The question addressed here is which pressure gives NbCu6Mo (P-6m2) a density of 9.26 g/cm³, with a tolerance of 0.02 g/cm³. The answer is obtained from PET-MAD-S 1.6 calculations in UPET. Calculations are available only at the following settings: 0, 2, 4 and 8 GPa.

At 0 GPa, the starting point, the calculation returns 9.14 g/cm³.

At this stage the result is too low. It is known that pressure raises the density. The search therefore moves to 2 GPa, where the calculated value is 9.25 g/cm³. The result matches the target within the tolerance, and the workflow stops after two runs.